# Finding the number of layers that gives B2O3 (R-3c) a chosen electron affinity

We want to know at which number of layers the electron affinity of B2O3 (R-3c) comes to 2.2 eV, allowing a deviation of 0.1 eV. Calculations with LDA in Quantum ESPRESSO give the answer. Before these calculations, the structures had been relaxed with another method, r2SCAN+rVV10. You may choose only among 1, 2, 3 and 4 layers, since no other settings can be run.

The first run, at 2 layers, gives 2.7 eV. We are above the target, but one run cannot tell us the direction. A second run at 1 layer gives 2.2 eV. This meets the tolerance, and the search finishes.